Target for this search: a Debye temperature of 766.8 K, within 20.0 K, among 11 crystals of space group P-3m1. The candidates are calculated one by one with PBE in SIESTA 5.4.2. The candidates and their volume per atom, as obtained in earlier calculations, are as follows.

```
candidate   volume per atom (Å³)
KTlCl2                     32.60
Mg3P2                      19.96
Li2ZrN2                    10.40
ScTaS2                     16.39
NaLiNb2O4                  10.52
Cs4In3TlI8                 51.47
NaLiTa2O4                  10.49
Cs4InTl3I8                 51.74
Mg3Sb2                     27.01
KTlI2                      44.39
Mg3As2                     21.97
```

Previous results for crystals of space group P-3m1 point to an opposing tendency, namely that a larger volume per atom mostly accompanies a lower Debye temperature. This informs the choice. Starting with Cs4In3TlI8, the result was 90.9 K. The result falls short of the target. The next candidate is therefore NaLiTa2O4, whose volume per atom is smaller at 10.49 Å³. Its result was 504.5 K. As the value is too low, the search moved to a smaller volume per atom, choosing Li2ZrN2 (10.40 Å³). The calculation gave 778.0 K. The result matches the target of 766.8 K, so this is the crystal that was looked for. The search took three runs.